For Cd2AsCl (R-3m), the pressure is varied until the calculated Fermi velocity equals 5.608 ×10⁵ m/s within 0.030 ×10⁵ m/s. All runs use PBE+D3(BJ) in GPAW 26.7.0. Before these calculations, the structures had been relaxed with PBE. Calculations are available only at the settings 0, 2, 4 and 6 GPa.

At 2 GPa, the first calculation yields 5.822 ×10⁵ m/s.

A second point is needed, as the value is too high but one run cannot show which way to go. At 0 GPa, the result is 5.598 ×10⁵ m/s.

This is close enough to the target of 5.608 ×10⁵ m/s, and the search stops.

Exactly 5.608 ×10⁵ m/s would correspond, by interpolation between the runs, to about 0.09 GPa.